The aim is to find the strain along [001] under uniaxial stress at which the band gap of KLaTi2O6 (Amm2) equals 2.059 eV to within 0.020 eV. I use PBE calculations carried out with VASP 6.6.1. The settings available to me were -2, -1, 0, +1 and +2 %, and I have no results in between.

I begin at +2 %, where I find 2.268 eV.
My first result, obtained at one limit of the settings, exceeded the target. With only one direction left to explore, I ran +1 % next and obtained 2.191 eV.
The last two runs, joined by a straight line, put the target at roughly -0.7 %. At -1 %, the nearest available setting, I find 2.028 eV.
With the target bracketed by -1 % and +1 %, I try 0 %, which lies between the two, and find 2.111 eV.
I end this search without a suitable setting. The target of 2.059 eV falls between the results of the neighbouring settings -1 % and 0 %, and both lie outside the tolerance. The better of them is -1 %, giving 2.028 eV. A straight-line estimate between them puts the target near -0.6 %.

The runs are summarized below in the order in which they were made.

```
strain (%)  band gap (eV)
2                   2.268
1                   2.191
-1                  2.028
0                   2.111
```